Selecting from crystals of space group P2/m by their Young's modulus

Among 10 crystals of space group P2/m, which one reaches a Young's modulus of 49 GPa within 1 GPa? The Young's modulus is calculated for a single candidate at a time, using PET-MAD-S 1.6+D3(BJ) in UPET. Earlier calculations provide the volume per atom of every candidate. We collect them in the following table.

```
candidate    volume per atom (Å³)
ScAg2AsS4                   18.97
HfPtSe4                     23.13
Sb2TeSeS                    27.86
Hf3TiS8                     21.50
Zr3HfSn4S16                 23.23
YSc5N6                      11.69
ZrPtS4                      20.77
Ga2Te2ICl                   31.90
ZrSeS                       24.21
ZrPtSn2Se8                  25.16
```

Within crystals of space group P2/m, earlier results show the volumes per atom and Young's moduli mostly moving in opposite directions, with a larger volume per atom usually meaning a lower Young's modulus. This is what guides our choice.

Our first choice is HfPtSe4. Its Young's modulus is 51 GPa. That is too high, so next comes a crystal with a larger volume per atom: Zr3HfSn4S16, whose volume per atom is 23.23 Å³. It gives 68 GPa. With Zr3HfSn4S16, the result went away from the target, contrary to the rule of thumb. Clearly the volume per atom is not the whole story, but we continue. To bring the result down, we choose ZrSeS, whose volume per atom is larger at 24.21 Å³. The calculation gives 57 GPa. Too high, so we move to a larger volume per atom and try Sb2TeSeS (27.86 Å³). Its result is 50 GPa. The value agrees with the target within the tolerance, and the search is complete after four runs.